Crystals that contain aluminium screened by minimum direct gap

revPBE+D3(BJ) calculations in SIESTA 5.4.2, done one candidate at a time, are used to find which of 10 crystals that contain aluminium has a minimum direct gap within 0.100 eV of 1.306 eV. The crystal structures used here had been relaxed beforehand with PBEsol.

The following table lists the candidates together with their known mean atomic mass.

```
candidate    structure  mean atomic mass (u)
Al3In2As5          R3m                    69
AlGaInN3          P2_1                    42
AlB2N3            P3m1                    15
AlGa2AsP2           Cm                    51
Al3In2As2P3        R3m                    55
GaAlSb2            R3m                    85
ZnAl2O4         spinel                    26
GaAlAs2             Cm                    62
LiAlO2        P4_12_12                    16
InAlN2             R3m                    42
```

Among crystals that contain aluminium, a higher mean atomic mass has mostly gone with a smaller minimum direct gap in earlier results. This guides which candidate to try next. First, Al3In2As5 is calculated, with a result of 0.993 eV. The result is too low. Going to a lower mean atomic mass leads us to GaAlAs2 (mean atomic mass 62 u), with a result of 1.353 eV. This matches the target of 1.306 eV within the tolerance, so this crystal is the one we were looking for, found after two runs.